The question addressed is which biaxial strain in the (001) plane brings the mean nearest-neighbour distance of In2AsP (Pm) to 2.5920 Å, within 0.0005 Å. Answers are obtained from GFN1-xTB calculations carried out in tblite 0.8.0. Within this study, a crystal can be evaluated at 0, +0.8, +1.6 and +2.4 % only.

The first run, at +2.4 %, gives 2.6025 Å. The result up to this point is too high. Given that stretching a crystal usually moves its atoms apart, the setting +0.8 % is examined next. It gives 2.5963 Å. A linear estimate from the two latest runs gives approximately -0.31 %. The nearest available setting is 0 %, where the result is 2.5920 Å. The target of 2.5920 Å is thereby met within the tolerance, and the search stops here.